# Tuning the volume per atom of HfTi2Ni3Sn3 (Imm2) through the strain along [001] under uniaxial stress

To find the strain along [001] under uniaxial stress at which HfTi2Ni3Sn3 (Imm2) attains a volume per atom of 17.55 Å³, within 0.01 Å³, we performed a series of SevenNet-0+D3(BJ) calculations with SevenNet. Since runs are possible only at -0.8, 0, +0.8 and +1.6 %, the answer is restricted to these values.

The search started from −0.8 %, which gives a value of 17.47 Å³.

It is known that stretching a crystal usually gives it more volume. As the current result was too low, this pointed to +0.8 % as the next setting, and the run there gave 17.56 Å³.

This result, 17.56 Å³ at +0.8 %, lies within the tolerance of the target, so the search ends after two runs.